Pressure as a handle on the minimum direct gap of Si5Ge (Pmma)

The goal is a minimum direct gap of 0.69 eV, within 0.01 eV, for Si5Ge (Pmma). The setting to adjust is the pressure, and each run uses PBE in GPAW. Keep in mind that calculations are possible at 0, 1.5, 3 and 4.5 GPa only.

The search begins at 4.5 GPa, which gives 0.63 eV. Since the starting setting was an extreme one and its result came out too low, the search can only move in one direction. Trying 3 GPa gives 0.65 eV.

The last two runs, joined by a straight line, point to about 0.0 GPa. At 0 GPa, the nearest setting available, the result is 0.72 eV. Drawing a straight line through the last two results gives an estimate of about 1.3 GPa. We run at 1.5 GPa, the nearest available setting, and get 0.69 eV. That is close enough to 0.69 eV to lie within the tolerance, so the search stops after four runs.

To summarise, the next table shows all of these runs in the order they were performed.

```json
[
  {"pressure (GPa)": 4.5, "minimum direct gap (eV)": 0.63},
  {"pressure (GPa)": 3, "minimum direct gap (eV)": 0.65},
  {"pressure (GPa)": 0, "minimum direct gap (eV)": 0.72},
  {"pressure (GPa)": 1.5, "minimum direct gap (eV)": 0.69}
]
```